Calculations with PBE in Quantum ESPRESSO tell us at which strain along [11-20] under uniaxial stress the minimum direct gap of Ga3NO3 (R-3m) equals 1.717 eV within 0.007 eV. Only the settings -1, 0, +1 and +2 % are available for a run, and the search stays within them.

We start at -1 % and obtain 1.731 eV. The search starts at the end of the available range, but the value there is too high. As a result, every remaining candidate lies on one side, and 0 % comes next. It yields 1.714 eV. This lies within the tolerance, so the search stops after two runs. If we interpolate between the runs, we expect exactly 1.717 eV at about -0.18 %.